The biaxial strain in the (001) plane at which GeSn3O8 (C2/m) reaches the wanted minimum direct gap

The question was at which biaxial strain in the (001) plane the minimum direct gap of GeSn3O8 (C2/m) reaches 0.752 eV, to within 0.020 eV. I've tried to answer it with PBEsol calculations in VASP 6.6.1. We can run at 0, +1, +2 and +3 %, but not at anything in between or beyond those.

I started at 0 %, which gave 0.877 eV.

The first run used a setting at one end of the range, and its result was too high. That leaves only the settings on one side, so I tried +2 % next, which gave 0.651 eV.

Going by a straight line through the two most recent runs, the target should lie near +1.1 %. I used the nearest available setting, +1 %, which gave 0.756 eV.

That falls within the tolerance, so no further runs were needed.